We look for the pressure that brings the mean nearest-neighbour distance of K2Te (antifluorite) to 3.53 Å, within 0.01 Å, using r2SCAN calculations in GPAW. Only the settings 0, 1, 2, 3 and 4 GPa are available for calculation.

We start at 3 GPa and obtain 3.36 Å.

The current value is too low. It is known that pressure usually brings the atoms closer together, so the search shifts to 1 GPa and finds 3.46 Å.

A linear estimate from the last two results points to about −0.4 GPa. We run the closest setting, 0 GPa, and get 3.53 Å.

This one is within the tolerance, and the search finishes.